**Searching among crystals that contain lanthanum for a target effective electron mass**

The task is to find which of 13 crystals that contain lanthanum has an effective electron mass of 0.70 mₑ, within 0.05 mₑ. The effective electron mass is calculated one candidate at a time with AM05 in SIESTA. For the crystal structures, a relaxation with another method, r2SCAN, was done first.

We already have the band gap of each candidate from previous calculations. They are:

```json
[
  {"candidate": "LaScB2S6", "structure": "R-3", "band gap (eV)": 1.83},
  {"candidate": "Ba2LaNbO6", "structure": "C2/m", "band gap (eV)": 3.05},
  {"candidate": "LaScB2Te6", "structure": "R-3", "band gap (eV)": 0.80},
  {"candidate": "LaLuMgO4", "structure": "Aem2", "band gap (eV)": 3.93},
  {"candidate": "LaScO3", "structure": "P3m1", "band gap (eV)": 3.53},
  {"candidate": "La2ScAlO6", "structure": "P-6m2", "band gap (eV)": 3.21},
  {"candidate": "La2LuAlO6", "structure": "P-6m2", "band gap (eV)": 3.38},
  {"candidate": "LaLuTaNbO8", "structure": "P2", "band gap (eV)": 3.45},
  {"candidate": "LaTiAlPbO6", "structure": "P4/nmm", "band gap (eV)": 1.56},
  {"candidate": "LiLaTa2O7", "structure": "I-4m2", "band gap (eV)": 2.17},
  {"candidate": "LaSc3O6", "structure": "Imm2", "band gap (eV)": 3.52},
  {"candidate": "LaYAl2O6", "structure": "I-42m", "band gap (eV)": 3.59},
  {"candidate": "LiLaNb2O7", "structure": "I-4m2", "band gap (eV)": 1.49}
]
```

Among crystals that contain lanthanum, a larger band gap has mostly gone with a larger effective electron mass in earlier results. I used that to guide the choice. The first candidate is LaSc3O6, and its effective electron mass comes out at 1.70 mₑ. The value is too high. Going to a smaller band gap leads to LaScB2S6 at 1.83 eV, which gives 1.02 mₑ. The last two results, joined by a straight line, reach the target at a band gap near 1.03 eV. LaScB2Te6 is the nearest remaining candidate, at 0.80 eV, and comes out at 0.71 mₑ. This crystal is the answer, since its result is within the tolerance of the target.